**Selecting from crystals that contain sulfur on the basis of shear modulus**

Among 12 crystals that contain sulfur, we seek one with a shear modulus of 40.27 GPa to within 1.00 GPa, calculating the shear modulus with PET-OMAD-S in UPET 0.3.1 for one candidate at a time. The volume per atom of each candidate, known from earlier calculations, is listed below.

\begin{tabular}{lr}
\hline
candidate & volume per atom (Å³) \\
\hline
HfW2SnS8 (C2/m) & 20.74 \\
Na2CaYCuS4 (P-42m) & 24.60 \\
HfCu2HgSeS3 (Cm) & 21.24 \\
NbAu3Se3S (R3m) & 26.84 \\
Y4SeS3 (Pm-3m) & 21.02 \\
Sn3TeSe3S2 (R3) & 25.93 \\
Li2VCuS4 (P-42m) & 23.02 \\
ScS (NiAs type) & 17.37 \\
Cd4TeSe2S (C2/m) & 22.90 \\
BeCd2SeS2 (Imm2) & 21.79 \\
Zn5TeSeS3 (C222\_1) & 21.43 \\
TaVS5 (P-1) & 18.40 \\
\hline
\end{tabular}

For crystals that contain sulfur, earlier data suggest that the shear modulus is mostly lower where the volume per atom is larger, which is used to direct the search.

NbAu3Se3S is calculated first and gives 21.03 GPa.

Since the result lies below the target, the next candidate should have a smaller volume per atom. The choice is Li2VCuS4 (23.02 Å³), giving 7.34 GPa.

Contrary to expectation, Li2VCuS4 takes the result further from the target. The volume per atom is thus not all that matters, and the search proceeds. With the value too low, a smaller volume per atom is sought, and ScS (17.37 Å³) is selected. It returns 54.98 GPa.

A linear estimate based on the two latest results gives a volume per atom of about 19.11 Å³. The closest remaining crystal, TaVS5 (18.40 Å³), yields 40.74 GPa.

The result agrees with 40.27 GPa within the tolerance, so this crystal is the one sought.